For Co (hcp), the question is which biaxial strain in the (0001) plane brings the density to 9.078 g/cm³, within 0.020 g/cm³. Runs with PET-OMat-S in UPET settle it. For this question the available settings are -1.2, 0, +1.2 and +2.4 %, and the answer must be drawn from among them.

At -1.2 %, the starting point, the result is 9.260 g/cm³.

It helps here to recall that stretching a crystal usually lowers its density. The value obtained so far is too high, so the next run uses +1.2 %, on the side this indicates, and yields 8.910 g/cm³.

By a linear estimate from the two latest runs the target lies at about 0.0 %, so the next run is made at 0 %, the nearest setting available. It gives 9.069 g/cm³.

The result meets the target of 9.078 g/cm³ within the tolerance, which ends the search after three runs.